We look for the pressure at which Al3GaB2N6 (P3m1) has a density of 4.152 g/cm³. A deviation of up to 0.009 g/cm³ is accepted. Each run is an LDA calculation with VASP 6.6.1. Runs can be done at 0, 4, 8 and 12 GPa and nowhere else. Any answer has to come from one of these settings.

At 0 GPa, the first calculation gives 3.963 g/cm³. So far the result is too low. From physics, pressure raises the density. The next setting is chosen on the side this points to. 4 GPa gives 4.028 g/cm³. Drawing a straight line through the last two results gives about 11.6 GPa. The next run is at 12 GPa, the nearest option. The result is 4.149 g/cm³. That is close enough to 4.152 g/cm³. We stop after three runs.

This table gathers all runs described so far. Each row is one run, in order.

```
pressure (GPa)  density (g/cm³)
0                         3.963
4                         4.028
12                        4.149
```